### Finding the biaxial strain in the (010) plane that gives CdTiO3 (Pna2_1) the wanted volume per atom

At what biaxial strain in the (010) plane does CdTiO3 (Pna2_1) reach a volume per atom of 10.770 Å³, within 0.010 Å³? To find out, I run calculations with PBEsol in Quantum ESPRESSO. The calculations can be set up at -2.25, -1.5, -0.75 and 0 %, and at no other settings.

At 0 % the result is 10.965 Å³.

The value so far is too high. Since stretching a crystal usually gives it more volume, the next run moves to −1.5 %, which gives 10.770 Å³. With this result inside the tolerance, the search is complete after two runs.